Target: a mean nearest-neighbour distance of 2.608 Å ± 0.001 Å for LuYCl6 (single layer). Parameter varied: biaxial strain in its plane. Method: r2SCAN, the unnamed code. Only the settings 0, +0.75, +1.5 and +3 % are available for the calculations.

An initial run at 0 % returns 2.600 Å. At this stage the result is too low, and stretching a crystal usually moves its atoms apart. Setting +1.5 % is therefore run next. It gives 2.608 Å. This is within the tolerance, and the search ends.